At which pressure does the volume per atom of Nb (diamond) reach 24.83 Å³, to within 0.09 Å³? We answer this with PBEsol calculations in the unnamed plane-wave code. Runs are possible only at the following settings: -2, -1, 0, 0.3, 0.7, 1.5, 5, 7.5 and 10 GPa.

Our first run is at 0 GPa. It yields 24.56 Å³. The value so far is too low. Since pressure lowers the volume per atom, the next run uses −2 GPa, which gives 25.14 Å³. From the last two runs, a linear estimate places the target at about −0.93 GPa. At −1 GPa, the nearest available setting, we obtain 24.79 Å³. The result lies within the tolerance, and the search is done after three runs.